**Finding the biaxial strain in the (0001) plane that gives YGaN2 (P3m1) a chosen minimum direct gap**

Using PBE in VASP, I searched for the biaxial strain in the (0001) plane at which YGaN2 (P3m1) has a minimum direct gap of 0.59 eV, with a tolerance of 0.05 eV. The geometries come from an earlier relaxation with PBEsol. Only a fixed set of settings was available for the calculations, namely -2.4, -1.2, 0, +1.2 and +2.4 %, so the answer has to be one of these.

Starting at 0 % gives a value of 1.16 eV. This is too high, and one run does not show which way to go, so a second run was made at −1.2 %. It gives 1.44 eV. The last two runs, joined by a straight line, point to about +2.4 %. At +2.4 %, the closest setting to that, the value is 0.61 eV. This is within the tolerance, so the search ended here.